This search looks for the thickness of a film with (111) faces at which CdF2 (fluorite) reaches a minimum direct gap of 3.35 eV, within 0.01 eV. I ran the calculations with PW91 in FLEUR. All structures used here had first been relaxed with PBE. The available settings are limited to 9.5, 12.7, 15.8 and 19 Å, and I have no runs at any other value.

At 19 Å, the first result was 3.31 eV.
I started at the end of the available range and got a value that was too low. That leaves only the settings on one side, and I continued with 15.8 Å, which gave 3.33 eV.
The direction was right, the step too small. At 9.5 Å I obtained 3.39 eV.
I chose 12.7 Å, which lies between 9.5 Å and 15.8 Å, because the target falls between their results. It gave 3.35 eV.
The result lies within the tolerance of the target, so no further runs are needed.